**Searching films that contain iridium for a target density of states near the Fermi level**

The aim is to find, among 13 films that contain iridium, one with a density of states near the Fermi level of 0.536 states/eV per atom to within 0.030 states/eV per atom. Each candidate was calculated in turn with PBE in GPAW.

Earlier calculations give the mean nearest-neighbour distance of each candidate:

| candidate | crystal structure | film | mean nearest-neighbour distance (Å) |
|---|---|---|---|
| PtIrSiGe(010) | P2_1/m | 7.3 Å | 2.398 |
| IrTe2(10-10) | CdI2 type | 10.2 Å | 2.603 |
| PtIrGe2(010) | Pmc2_1 | 18.8 Å | 2.474 |
| Ir2B3(100) | C2/m | 20.9 Å | 1.988 |
| ZnRhIrGe(110) | F-43m | 6.5 Å | 2.579 |
| Ir2P(111) | antifluorite | 12.9 Å | 2.401 |
| IrRu2(10-10) | – | 7 Å, Ir at the surface | 2.618 |
| TaIrSi(010) | Pnma | 5.7 Å | 2.453 |
| LaIr2As2(110) | P4/nmm | 6.5 Å | 2.600 |
| YIrC2(010) | Amm2 | 11.6 Å | 1.850 |
| NiPd2IrGe2(001) | P-4m2 | 12.9 Å | 2.497 |
| Rh2Ir(001) | – | 12 Å, Ir at the surface | 2.672 |
| IrW(001) | Pmma | 9.7 Å | 2.708 |

Going by earlier results for films that contain iridium, candidates with a larger mean nearest-neighbour distance should mostly have a higher density of states near the Fermi level, so the choice is made on that basis.

Starting with Rh2Ir(001), we obtain 1.383 states/eV per atom.

Above the target, hence a smaller mean nearest-neighbour distance: Ir2B3(100), with 1.988 Å, gives 0.282 states/eV per atom.

The result is below the target, so we moved to PtIrSiGe(010), whose mean nearest-neighbour distance is larger at 2.398 Å. It gives 0.482 states/eV per atom.

From the last two runs, a linear estimate points to a mean nearest-neighbour distance of about 2.509 Å. NiPd2IrGe2(001), with 2.497 Å, is closest among the rest and yields 0.479 states/eV per atom.

For NiPd2IrGe2(001) the value went the wrong way despite the rule of thumb, which shows that the mean nearest-neighbour distance does not decide everything. We carried on. Since the value falls short, we chose ZnRhIrGe(110), with a larger mean nearest-neighbour distance of 2.579 Å, and obtained 0.552 states/eV per atom.

So this is the one, and the search is complete after five runs.